The task: find the pressure at which YAlO3 (cubic perovskite) has a minimum direct gap of 4.065 eV, to within 0.004 eV. We compute with rSCAN in Quantum ESPRESSO. All structures were relaxed with PBE before these calculations. Only 0, 5, 10 and 15 GPa are available as settings for the runs.

We start at 0 GPa and obtain 4.003 eV.

The run at the extreme setting returns a value below the target. This leaves settings on one side only, and the next candidate there is 10 GPa. It yields 4.066 eV. We accept this result, since it falls within the tolerance around the target 4.065 eV. The search ends after two runs.